Tuning the Fermi velocity of AlCuAgPt (Pmmm) by biaxial strain in the (001) plane

The aim is to find the biaxial strain in the (001) plane that brings the Fermi velocity of AlCuAgPt (Pmmm) to 7.68 ×10⁵ m/s, to within 0.02 ×10⁵ m/s. Calculations use SCAN in VASP 6.6.1. Before these calculations, the crystal structures were relaxed with r2SCAN. Only the settings -1.6, -0.8, 0, +0.8 and +1.6 % are available for runs.

The first run, at +1.6 %, gives 7.64 ×10⁵ m/s. Since the opening run used a limiting setting and its value was too low, only one side is left to try. Running +0.8 % next gives 7.73 ×10⁵ m/s. The search ends without a match. Between the neighbouring settings +0.8 % and +1.6 % the results bracket 7.68 ×10⁵ m/s, but both miss the tolerance. +1.6 % comes closest at 7.64 ×10⁵ m/s. Interpolating linearly, the target would be reached at about +1.24 %.